The task is to find a crystal with a substitution energy of −0.25 eV, within 0.05 eV, among 8 selenium-doped crystals that contain antimony. Each candidate is calculated separately with HSE06 in the unnamed plane-wave code. The table below lists the distance to the site's neighbours of each candidate, as known from earlier calculations.

| candidate | crystal structure | defect | mean distance to neighbours (Å) |
|---|---|---|---|
| AuSnSb | P2_13 | Se-doped, cell of 24 atoms | 2.7357 |
| GaIn4SbP4 | R3m | Se-doped, cell of 30 atoms | 2.6995 |
| InSb | Cmcm | Se-doped, cell of 24 atoms | 2.9970 |
| BaZnSnSb2 | Cmc2_1 | Se-doped, cell of 30 atoms | 3.1653 |
| SbS2 | – | Se-doped, sheet, cell of 30 atoms | 2.5386 |
| In7Sb2As5 | C2/m | Se-doped, cell of 28 atoms | 2.8955 |
| Ga4SnSb2Te | I-42m | Se-doped, cell of 32 atoms | 2.6272 |
| Zn2BiSbO6 | R-3 | Se-doped, cell of 30 atoms | 2.6093 |

Among selenium-doped crystals that contain antimony, a larger distance to the site's neighbours has in earlier results mostly gone together with a lower substitution energy. The search draws on this tendency.

Starting with Se-doped GaIn4SbP4, we obtain 0.31 eV.

The next candidate, Se-doped AuSnSb, has a larger distance to the site's neighbours of 2.7357 Å, since the last result was too high. It gives −0.23 eV.

The tolerance is satisfied. The search ends with this crystal.